### Band gap across crystals that contain oxygen

Question: which of 15 crystals that contain oxygen has a band gap of 2.83 eV, within 0.20 eV? We calculate the band gap one candidate at a time, using r2SCAN in GPAW.

We already have formation energies for all candidates from earlier calculations. They are listed below.

| candidate | formation energy (eV/atom) |
|---|---|
| ZnO (zinc blende) | −1.623 |
| ZrNiO3 (R3c) | −2.651 |
| ZrGeO4 (P2_1/c) | −2.682 |
| BaSrZr2O6 (Cmcm) | −3.586 |
| YClO (P4/nmm) | −3.450 |
| Zr3Hf4TiO4 (Cm) | −1.883 |
| KScTi2O6 (Amm2) | −3.151 |
| Ba3NbSn2O9 (P-3m1) | −2.626 |
| ZrO2 (I4_1/amd) | −3.723 |
| NbPb2BiO6 (P4/mmm) | −1.572 |
| ZnCd3O4 (P-6m2) | −1.220 |
| RbZn2BCl2O3 (R32) | −2.044 |
| KScNb2O6 (I-42m) | −2.783 |
| TiSiO4 (P2) | −3.041 |
| TiTaNbVO8 (Pm) | −2.976 |

For crystals that contain oxygen, earlier results link formation energy and band gap. As the formation energy rises, the band gap usually falls. The choice follows that link.

1. For ZrO2, the first candidate, we get 4.50 eV.
2. Since the value is too high, we look for a higher formation energy. KScTi2O6 has −3.151 eV/atom. It gives 2.83 eV.

This crystal meets the target of 2.83 eV within the tolerance. We stop here, after two runs.